Selecting from crystals that contain silicon by formation energy

The target is a formation energy of -0.448 eV/atom, within 0.080 eV/atom, among 8 crystals that contain silicon. Each candidate is calculated separately with PBEsol in GPAW 26.7.0.

Earlier calculations give the volume per atom of each candidate:

\begin{tabular}{lr}
\hline
candidate & volume per atom (Å³) \\
\hline
Si11GeSn2C2 (Cm) & 18.7 \\
SrMgSi (P4/nmm) & 25.2 \\
SiCO4 (Imm2) & 12.4 \\
Zr2SiGeO8 (Pm) & 10.7 \\
Si5GeN8 (R-3m) & 8.6 \\
Si5Ge4Sn3 (P3m1) & 24.3 \\
HfNiSi (half-Heusler) & 15.7 \\
NiRu2Si2Ge (P4/mmm) & 12.4 \\
\hline
\end{tabular}

For crystals that contain silicon, earlier results link a larger volume per atom to a higher formation energy in most cases, which guides the choice of candidate. The search starts with Si11GeSn2C2: 0.324 eV/atom. This is more than the target, which points toward a smaller volume per atom. NiRu2Si2Ge, with 12.4 Å³, gives -0.453 eV/atom. This is the crystal that was looked for, and the search ends.